Among 15 crystals of space group Pm that contain selenium, one with a formation energy of -0.70 eV/atom, within 0.01 eV/atom, is sought. Calculations with r2SCAN in GPAW are run one candidate at a time.

The candidates and their known mean atomic masses are listed below.

```
candidate	mean atomic mass (u)
ZnCd3Se4	89.81
Pb8Se5S3	134.29
Bi4Se4IBr3	126.53
MgZn3Cd4Te5Se3	96.56
Cd5Te3SeS	105.59
Mg3ZnCd4Te5Se3	91.43
Zn2Cd2Se3S	78.07
Cd6TeSe3S2	91.92
Cd4SeS3	78.10
Zn3Cd3Te4Se2	100.14
Zn4Cd4Te5Se3	99.13
Bi4Se3SI4	134.37
Cd4Te2SeS	101.98
MgCdHg2SeS3	89.13
Nb2Mo2Se5S	80.46
```

We choose candidates using a trend in earlier results for crystals of space group Pm that contain selenium. In these, the formation energy is mostly higher when the mean atomic mass is higher.

The first candidate is ZnCd3Se4. Its formation energy comes out at -0.77 eV/atom. This is under the target. Next is Cd5Te3SeS, with a higher mean atomic mass of 105.59 u. The result is -0.62 eV/atom. By a linear estimate, the target needs a mean atomic mass of about 97.17 u. Among the remaining crystals, MgZn3Cd4Te5Se3 is closest at 96.56 u. Its result is -0.70 eV/atom. This is the crystal we were looking for. No more candidates are needed.